# Pressure required for a target density in ScTaNb2Mn2 (Imm2)

Target: a density of 9.6 g/cm³ for ScTaNb2Mn2 (Imm2), within 0.1 g/cm³. Parameter: pressure. Method: PBEsol in VASP 6.6.1. Settings other than 0, 5, 10 and 15 GPa cannot be run.

The search starts at 0 GPa, with a result of 9.1 g/cm³. Given that the present value is too low and that pressure raises the density, the appropriate next setting is 5 GPa. It gives 9.3 g/cm³.

Continuing in the same direction, a run at 10 GPa gives 9.6 g/cm³. The target is reached at 10 GPa (9.6 g/cm³), after three runs.